A formation energy of -0.35 eV/atom, within 0.04 eV/atom, is looked for among 12 crystals of space group Pm that contain phosphorus. Candidates are calculated singly with PBE in VASP.

The volume per atom of each candidate, known from earlier calculations, is listed in the table below.

```
candidate     volume per atom (Å³)
K4Si9Sn3P12                   25.1
Y2CoNi11P7                    12.3
ZrHfNiP                       16.5
Ta2NbPO10                     13.3
Al4SbAs2P                     24.3
In6SbAs4P                     30.2
Ga2B2Sb2AsP                   20.4
Al2GaBP4                      18.4
HfSiGe3SnP8                   24.4
Al5GaSb2As3P                  25.2
Lu2V3Cu9P7                    13.6
Lu2Mn12P7                     12.6
```

The candidates were chosen with the help of a trend seen in earlier results for crystals of space group Pm that contain phosphorus: where the volume per atom is larger, the formation energy is mostly higher as well.

For Ga2B2Sb2AsP, the first candidate, a formation energy of 0.17 eV/atom is calculated.

The value lies above the target, and a candidate with a smaller volume per atom is taken: ZrHfNiP (16.5 Å³), which gives -1.00 eV/atom.

Fitting a straight line to the last two results gives a volume per atom of about 18.7 Å³. So Al2GaBP4 is next, at 18.4 Å³. Its result is -0.36 eV/atom.

Since the result lies within the tolerance of the target, the search among the crystals is ended here, after three runs.